# Matching a given minimum direct gap among crystals of space group P-3m1 that contain sulfur

The aim is to find which of 12 crystals of space group P-3m1 that contain sulfur has a minimum direct gap of 1.530 eV, within 0.100 eV. The minimum direct gap is calculated for one candidate at a time with r2SCAN in VASP. The formation energy of each candidate, known from earlier calculations, is listed in the following table.

| candidate | formation energy (eV/atom) |
|---|---|
| Hf2As2S | -0.9446 |
| Ag3Bi2SbS6 | -0.2759 |
| La2SO2 | -3.5180 |
| CaAg2S2 | -1.0393 |
| AlAuS2 | -0.4898 |
| LiIrS2 | -0.9054 |
| Y2S3 | -2.3051 |
| Cd3SeS2 | -0.6839 |
| Mg2Cd4Se3S3 | -0.9703 |
| CsAu3S2 | -0.5835 |
| Ca2MgS3 | -2.1723 |
| CsLi3S2 | -1.1801 |

Previous results for crystals of space group P-3m1 that contain sulfur show formation energy and minimum direct gap varying in opposite directions in most cases, those with a higher formation energy having a smaller minimum direct gap. This was used to direct the search. For the first candidate, CsAu3S2, the minimum direct gap comes out as 2.538 eV. The result lies above the target, so Ag3Bi2SbS6, whose formation energy is higher at -0.2759 eV/atom, is calculated next. It yields 1.008 eV. A straight line through the last two results puts the target at a formation energy of about -0.3808 eV/atom. Of the remaining candidates, AlAuS2 comes nearest, with -0.4898 eV/atom, and gives 1.623 eV. This crystal is therefore the one sought.